## Matching a chosen band gap within a set of crystals that contain aluminium

We want to find, among 9 crystals that contain aluminium, one with a band gap of 1.4 eV give or take 0.1 eV. Each candidate is calculated in turn using VASP with HSE06. Structure relaxation was done in an earlier step, using r2SCAN.

To guide the choice, here is the known mean atomic mass of each candidate.

\begin{tabular}{lrr}
\hline
candidate & structure & mean atomic mass (u) \\
\hline
Al4AgAu3O8 & Imm2 & 58.4 \\
ScAl5N6 & C2/m & 22.0 \\
Al2In2BiP3 & Amm2 & 73.2 \\
Ga3AlN4 & C2/m & 36.5 \\
Al2Ga3InN6 & P-4m2 & 38.5 \\
Al3In2As3P2 & R3m & 59.7 \\
Al5Sb2As3 & Imm2 & 60.3 \\
AlNi & Pmmn & 42.8 \\
Al3Ga2P5 & I-4m2 & 37.5 \\
\hline
\end{tabular}

Previous results for crystals that contain aluminium show band gap mostly decreasing as mean atomic mass increases, so the candidates are chosen with that in mind.

To begin, we calculate Al2Ga3InN6 and obtain 2.7 eV.

The result is above the target. Next is Al4AgAu3O8, whose mean atomic mass is higher at 58.4 u, and it comes out at 1.8 eV.

Going by a straight line through the last two points, the target should sit at a mean atomic mass of about 67.2 u. The best match still available is Al2In2BiP3, with 73.2 u. Its result is 0.7 eV.

The last two results, joined by a straight line, point to a mean atomic mass near 63.8 u. Running Al5Sb2As3, whose mean atomic mass of 60.3 u is the nearest among those left, gives 1.4 eV.

Since the value is within the tolerance, this is the crystal the search was meant to find.